Finding the strain along [100] under uniaxial stress that gives Mn2FeNi3 (Pmmm) a set net spin moment per atom

We calculate the net spin moment per atom of Mn2FeNi3 (Pmmm) with PBE in FLEUR at several values of the strain along [100] under uniaxial stress until it equals 1.056 μB within 0.005 μB. All structures had been relaxed with PBEsol first. The available settings are -3, -2, -1 and 0 %, and no others.

A first run at 0 % yields 1.086 μB. With the extreme setting the value is too high, which leaves settings on one side only. -2 % comes next and gives 1.032 μB. The last two runs, joined by a straight line, point to about -1.1 %. At -1 %, the closest available, the result is 1.059 μB. The result is close enough to 1.056 μB, so the search is complete after three runs.